At what share of Cl replaced by F does the volume per atom of Cs2InAgCl6 (Fm-3m) come to 20.3 Å³, within 0.5 Å³? Calculations with PBEsol in VASP 6.6.1 provide the answer. Only a fixed set of settings could be run, namely 0, 33.3, 66.7, 83.3 and 100 %.

The starting point was 0 %, where the value came out as 28.0 Å³. At the extreme setting used first, the result came out too high. This left settings on one side only, and the following run, at 33.3 %, gave 25.1 Å³.

The last two runs, joined by a straight line, point to about 88 %. I therefore calculated at 83.3 % and obtained 20.3 Å³. This falls within the tolerance, and the search was complete.